Search among crystals that contain aluminium for a crystal with a specified formation energy

We searched 11 crystals that contain aluminium for a crystal whose formation energy equals -0.8352 eV/atom to within 0.0400 eV/atom, calculating one candidate at a time with HSE06 in VASP 6.6.1. Previously calculated values of the volume per atom for the candidates are summarised below.

| candidate | structure | volume per atom (Å³) |
|---|---|---|
| Sc3AlGa4As8 | Pm | 25.12 |
| AlCoNO | Pmc2_1 | 11.03 |
| Al3CuAs2S2 | P-4m2 | 20.69 |
| Mg2AlAgSe4 | I-42m | 25.52 |
| AlSb | NiAs type | 23.15 |
| AlGaAg2Se4 | I-4 | 24.92 |
| AlAgO2 | P3m1 | 10.70 |
| Al4SeCN2 | I-42m | 13.08 |
| AlCdNO | Pmc2_1 | 12.78 |
| AlCdCuHgSe4 | I-4 | 25.24 |
| Sc2AlGa4InAs8 | Pm | 25.06 |

The choice was guided by earlier results for crystals that contain aluminium, in which a larger volume per atom mostly went with a higher formation energy.

A first calculation for AlAgO2 yielded a formation energy of -2.0049 eV/atom. Since the value fell short of the target, the next candidate had a larger volume per atom. This was AlGaAg2Se4 (24.92 Å³), which gave -0.6826 eV/atom. Fitting a straight line to the last two points gave a volume per atom of roughly 23.28 Å³ for the target. The candidate nearest to this, AlSb (23.15 Å³), gave -0.0192 eV/atom. The rule of thumb failed for AlSb, whose result lay further from the target. The volume per atom alone was therefore not decisive, and the search went on. The next candidate, Al4SeCN2, was chosen for its smaller volume per atom of 13.08 Å³, because the previous value was too high. It gave -0.8309 eV/atom. This value agreed with the target of -0.8352 eV/atom within the tolerance, and the crystal was taken as the one sought.